Search among lanthanum-doped crystals that contain oxygen for a specified change in volume per atom

Using the unnamed code with HSE06, 11 lanthanum-doped crystals that contain oxygen are screened one at a time for a change in volume per atom of 1.122 %, within 0.200 %.

Earlier calculations give the distance to the site's neighbours for every candidate, as listed below.

| candidate | crystal structure | defect | mean distance to neighbours (Å) |
|---|---|---|---|
| ScNbO4 | P2/c | La-doped, cell of 24 atoms | 2.38 |
| SrTiO3 | I4/mcm | La-doped, cell of 40 atoms | 2.71 |
| HfNb3O6 | R-3 | La-doped, cell of 40 atoms | 2.33 |
| LiNbO3 | R3c | La-doped, cell of 40 atoms | 2.34 |
| Sr2GeO4 | Ama2 | La-doped, cell of 28 atoms | 2.27 |
| Y3TaO7 | Cmcm | La-doped, cell of 44 atoms | 2.54 |
| CaHf2PbO6 | Imm2 | La-doped, cell of 40 atoms | 2.47 |
| Ba6NO3F2 | C2/m | La-doped, cell of 36 atoms | 2.58 |
| Sc2O3 | C2/m | La-doped, cell of 30 atoms | 2.38 |
| SrSc2O4 | Cmcm | La-doped, cell of 42 atoms | 2.47 |
| Ba2Nb5O9 | P4/mmm | La-doped, cell of 32 atoms | 2.85 |

Among lanthanum-doped crystals that contain oxygen, a larger distance to the site's neighbours has mostly gone with a smaller change in volume per atom in earlier results, and the search uses this as a guide. La-doped LiNbO3 was calculated first and gives 4.849 %. The value is above target. A larger distance to the site's neighbours should help, so La-doped Ba6NO3F2 (distance to the site's neighbours 2.58 Å) was run next and gives −1.330 %. That is too low, so a crystal with a smaller distance to the site's neighbours is next: La-doped Sc2O3, with a distance to the site's neighbours of 2.38 Å. It gives 4.429 %. Next, La-doped Y3TaO7, picked for its larger distance to the site's neighbours of 2.54 Å because the last value was too high. It returns 1.106 %. Target of 1.122 % met. This crystal is the one the search was after.